Finding the pressure that gives Si2GeSn3O12 (P2) the wanted lattice parameter b

Let's find which pressure brings the lattice parameter b of Si2GeSn3O12 (P2) to 5.382 Å, within 0.020 Å. The calculations use PBE in VASP 6.6.1. We can only run the calculation at a fixed set of settings, namely 0, 2.5, 5 and 10 GPa.

Our first setting is 2.5 GPa, and it gives 5.143 Å. The value so far is too low. We know that pressure usually shortens the lattice parameters, so the next setting should lie on the side that corrects this. That points to 0 GPa, which gives 5.369 Å. This result is within the tolerance, which ends the search.